To find the biaxial strain in the (10-10) plane that gives NbP (WC type) a mean nearest-neighbour distance of 2.514 Å within 0.001 Å, I ran a series of PBEsol calculations with VASP. I could run the calculations only at the following settings: -2.25, -1.5, -0.75 and 0 %.

A first run at 0 % resulted in 2.523 Å. It is known that stretching a crystal usually moves its atoms apart. Because the current value was too high, this pointed to -0.75 % as the next setting, and the run there gave 2.513 Å. Since this value lies within the tolerance, no further runs were needed, and the search took two runs in total.